Determination of the biaxial strain in the (0001) plane that yields a target band gap in SrTiO3 (P6_3/mmc)

The target is a band gap of 2.028 eV for SrTiO3 (P6_3/mmc), within 0.010 eV. The corresponding biaxial strain in the (0001) plane is located by a sequence of r2SCAN+D3(BJ) calculations in the unnamed code. Runs can be performed at 0, +1.2, +2.4 and +3.6 % and at no other settings.

A first calculation at +2.4 % gives 2.109 eV. This is too high, and a single run does not show in which direction to move. A second run is therefore made at 0 %, giving 2.249 eV. A straight line through the last two runs reaches the target at about +3.8 %. The nearest available setting, +3.6 %, gives 2.032 eV. Since this is within the tolerance, the search terminates here, having required three runs.